Screening of crystals that contain potassium for a target minimum direct gap

This section searches 15 crystals that contain potassium for one with a minimum direct gap of 4.909 eV to within 0.300 eV, calculating the minimum direct gap of each candidate in turn with HSE06@PBE in GPAW. Structures: relaxed with PBEsol prior to the calculations reported here. Each candidate is listed with its mean atomic mass, which is already known.

```
candidate           mean atomic mass (u)
K4SnO4 (P-43m)                      37.7
KNaF2 (R-3m)                        25.0
K2MgO2 (Immm)                       26.9
KYSn2O6 (I-42m)                     46.1
KBiF6 (P4_2/mcm)                    45.3
KNbO3 (R3m)                         36.0
KAsF4 (Pmn2_1)                      31.7
KNa2Sb (Heusler)                    51.7
K3Bi (P6_3/mmc)                     81.6
KZnSb (P6_3mc)                      75.4
K3TaNb2O9 (P4/mmm)                  41.9
KCNO (R3m)                          20.3
CsKAs2F12 (P-1)                     34.4
K2O (antifluorite)                  31.4
KLiO2 (P6_3/mmc)                    19.5
```

Earlier results for crystals that contain potassium show that those with a higher mean atomic mass mostly have a smaller minimum direct gap. This guides the choice of candidates.

First, KYSn2O6 is calculated, giving 3.487 eV. Too low. Moving to a lower mean atomic mass, CsKAs2F12 (34.4 u) is calculated next and gives 7.843 eV. Linear estimate from the last two points: target at a mean atomic mass of about 42.3 u. Closest remaining candidate: K3TaNb2O9, at 41.9 u. Result: 3.917 eV. A straight line through the last two results puts the target at a mean atomic mass of about 40.0 u. Of the remaining candidates, K4SnO4 comes nearest (37.7 u). It gives 4.287 eV. Since the result falls short of the target, the search turns to KNbO3, whose mean atomic mass is lower, at 36.0 u. Its result is 4.826 eV. This meets the target within the tolerance, and the search among the crystals ends here.